Target volume per atom for GaAlAs2 (R3m): a scan over pressure

The target is a volume per atom of 23.284 Å³ for GaAlAs2 (R3m), with a tolerance of 0.030 Å³. The setting varied is the pressure. Each run uses PBE in VASP 6.6.1. The set of possible settings was limited to 0, 0.5, 1 and 1.5 GPa.

The starting point is 0 GPa. It gives 23.649 Å³.

The result so far is too high. It is known that pressure lowers the volume per atom. The next run therefore uses 0.5 GPa. It gives 23.469 Å³.

The last two runs suggest, on a straight line, a setting of about 1.01 GPa. The closest available choice is 1 GPa, which gives 23.297 Å³.

This is close enough to the target value of 23.284 Å³. The search therefore ends.